This memo tracks a search over 8 sheets that contain cadmium. Target ionisation energy: 6.6 eV, within 0.1 eV. Runs use PBE0@PBE in GPAW 26.7.0, one crystal at a time. Geometry relaxation was done with a different method, PBE+D3(BJ), before these calculations.

Earlier calculations give the band gap of each candidate:

```
candidate	form	band gap (eV)
CdBiClO2	single layer	5.0
CdPbTe2	2 layers	1.9
MgCdCl4	2 layers	6.3
MgCdI4	single layer	4.0
CdSbSe3	single layer	2.3
CdCl2	3 layers	5.7
CdMoTeO6	single layer	5.5
ZnCdCl4	3 layers	6.0
```

Earlier results for sheets that contain cadmium show that a larger band gap mostly goes with a higher ionisation energy. This guides the choice. The first run is on MgCdCl4. It gives 9.3 eV. Too high, so we look for a smaller band gap. CdSbSe3 has 2.3 eV. It gives 6.6 eV. This is the crystal that was looked for. The search ends after two runs.